Task: among 10 crystals that contain indium, find one with an isotopically pure lattice thermal conductivity at 300 K of 7.3 W/(m K), within 0.9 W/(m K). Each candidate is calculated separately with PBEsol in the unnamed plane-wave code. The table below lists the transverse speed of sound of every candidate, taken from earlier calculations.

```
candidate    structure  transverse speed of sound (km/s)
Al5InAs6          C222                             3.004
AlInO3             R32                             3.876
In5Sb2As3         Imm2                             2.052
In6Sb5P           Pmm2                             1.963
Ga3InSb2As2       P3m1                             2.355
AlGa2InSb4        Amm2                             2.245
Al2In2SbP3        Amm2                             2.811
AlGaInP3          Imm2                             3.302
Al5InP6           C222                             3.886
AlGaIn4N6         P3m1                             3.148
```

Among crystals that contain indium, earlier results show that a higher transverse speed of sound mostly goes with a higher isotopically pure lattice thermal conductivity at 300 K. We use this to choose the next candidate. Starting with Al2In2SbP3, the result is 16.6 W/(m K). That is too high, so the next candidate should have a lower transverse speed of sound: Ga3InSb2As2, with 2.355 km/s. It gives 14.9 W/(m K). Too high. A lower transverse speed of sound is needed, so In6Sb5P (1.963 km/s) is next, giving 7.3 W/(m K). This crystal matches the target of 7.3 W/(m K) within the tolerance, so it is the one we were looking for.